The lattice parameter c of Ta5MoC6 (C2/m) as the pressure is varied

The aim was a lattice parameter c of 5.4398 Å for Ta5MoC6 (C2/m), within 0.0050 Å, by varying the pressure. Calculations used PET-OMat-S in UPET. Only 0, 5, 10 and 20 GPa are available as settings for the runs.

A first calculation at 0 GPa yields 5.4662 Å. The current result is too high. Because pressure usually shortens the lattice parameters, the search moved to 10 GPa, which gave 5.4150 Å.

The linear estimate is 5.2 GPa. The nearest setting we can use is 5 GPa. It gives 5.4395 Å. This lies within the tolerance, which ends the search after three runs.

The table summarizes the runs described above in chronological order.

```
pressure (GPa),c (Å)
0,5.4662
10,5.4150
5,5.4395
```